We want to find, among 12 crystals that contain titanium, one with an elastic constant C11 of 67 GPa give or take 8 GPa. Each candidate is calculated in turn using the unnamed plane-wave code with rVV10.

Earlier calculations give the mean nearest-neighbour distance of all candidates, collected in the following table.

```
candidate,structure,mean nearest-neighbour distance (Å)
TiN,rock salt,2.1357
Ba2TiRuO6,P4/mmm,2.1732
TiCoCl6,R3,2.3815
Zr3TiTe8,R-3m,2.8787
TiMo3Se8,P-6m2,2.5749
TiMoTe4,P-6m2,2.7908
Hf3TiTe8,R-3m,2.8710
TiInP2,P4/mmm,2.6242
TiMo3Te8,P-6m2,2.7771
TiCu,NiAs type,2.4944
TiSnSe2S2,P3m1,2.5868
Ti2Te2C,I4/mmm,2.4015
```

The search draws on a trend seen in earlier results for crystals that contain titanium: a larger mean nearest-neighbour distance mostly comes with a lower elastic constant C11.

First up is TiMo3Se8. The calculation gives an elastic constant C11 of 147 GPa. That is too high, so we move to a crystal with a larger mean nearest-neighbour distance: TiMo3Te8, at 2.7771 Å. It gives 94 GPa. The result is above the target. Next is Hf3TiTe8, whose mean nearest-neighbour distance is larger at 2.8710 Å, and it comes out at 69 GPa. This is the crystal we were looking for, and the search ends here.